This section reports on a search for the pressure at which NbO (Pm-3m) attains a Grüneisen parameter of 1.329, with a tolerance of 0.006. All runs use PBEsol in VASP. The runs are restricted to 0, 1.5, 3 and 6 GPa, and no other settings are available.

The initial run was made at 1.5 GPa and produced 1.411.

To determine the direction of change, given that the value is too high, a second run was made at 6 GPa. It produced 1.329. This lies within the tolerance of the target, and the search is concluded after two runs.